## Al4Se3S (P3m1): setting the electronic permittivity through the choice of biaxial strain in the (0001) plane

I searched for the biaxial strain in the (0001) plane that gives Al4Se3S (P3m1) an electronic permittivity of 6.69, accepting a deviation of 0.02. All runs used PBE+D3(BJ) with VASP. The available settings are limited to -3, -1.5, 0, +1.5 and +3 %, so the answer has to be taken from among these.

At -3 %, the calculation gives 6.89. Since the starting point was an extreme setting and the result was too high, the search can only move in one direction. The next candidate is -1.5 %, and it yields 6.73. Still short of the target, though moving the right way. A run further along, at +1.5 %, gave 6.53. Between -1.5 % and +1.5 % the target is crossed, so I chose 0 % within that interval. The result was 6.61. This concludes the search without success. The results for -1.5 % and 0 % lie on either side of the target of 6.69, and no setting exists between them, but both miss the tolerance. Closest is -1.5 %, which gives 6.73. Linear interpolation puts the target at approximately -1.0 %.

For reference, the table below lists all runs described above, in the order in which they were made.

```
strain (%)	electronic relative permittivity
-3	6.89
-1.5	6.73
1.5	6.53
0	6.61
```